At which biaxial strain in the (0001) plane does the strain normal to the plane of AlGa2InO6 (P-3m1) reach -0.70 %, within 0.07 %? This question is answered by calculations with PET-MAD-S 1.6 in UPET. Runs are available at -1, -0.5, +0.5 and +1 % and at no other settings.

The first run, at -1 %, gives 0.68 %.

It is known that a crystal that is stretched in a plane usually gets thinner across it. With the present value too high, the search therefore continues with -0.5 %, and the result is 0.34 %.

A straight line through the last two runs reaches the target at about +1.03 %. The nearest available setting is +1 %, which gives -0.74 %.

This result lies within the tolerance of the target, and the search ends here.